### Search among crystals that contain magnesium for a target refractive index

Sought: one of 12 crystals that contain magnesium with a refractive index of 2.57, within 0.04. Candidates are calculated one at a time with r2SCAN in the unnamed code.

Earlier calculations give the band gap for each candidate, as follows.

| candidate | structure | band gap (eV) |
|---|---|---|
| Mg2Ge2As3P | C2 | 1.46 |
| La2MgGeO6 | R-3 | 4.88 |
| MgC2 | C2/m | 2.79 |
| Mg2AlAgSe4 | I-42m | 2.38 |
| CaMg2ZnCd2O6 | Cm | 1.76 |
| Mg2SiGeN4 | Pc | 4.06 |
| MgGeAsP | I2_12_12_1 | 1.59 |
| MgSn2Br6 | P-31m | 2.07 |
| Mg4Zn2Te3S3 | Cm | 1.71 |
| CaMg2Hg3O6 | C2/m | 2.56 |
| MgCdSeS | Cm | 2.10 |
| MgH2 | Pnma | 2.47 |

Within crystals that contain magnesium, earlier results show band gap and refractive index mostly moving in opposite directions, a larger band gap with a lower refractive index. This guides the search.

1. For CaMg2ZnCd2O6, the first candidate, the refractive index is 1.94.
2. The value lies below the target, so Mg2Ge2As3P is chosen for its smaller band gap, 1.46 eV. It yields 3.09.
3. Drawing a straight line through the two most recent results points to a band gap of roughly 1.60 eV. Among the candidates left, MgGeAsP lies closest, at 1.59 eV, and its calculation returned 3.02.
4. The value lies above the target, so Mg4Zn2Te3S3 is chosen for its larger band gap, 1.71 eV. It yields 2.26.

The search found no match. By the results and the search rule, the wanted crystal should have a band gap from 1.59 eV to 1.71 eV, and no untried candidate lies in that range. The closest result was 2.26, for Mg4Zn2Te3S3.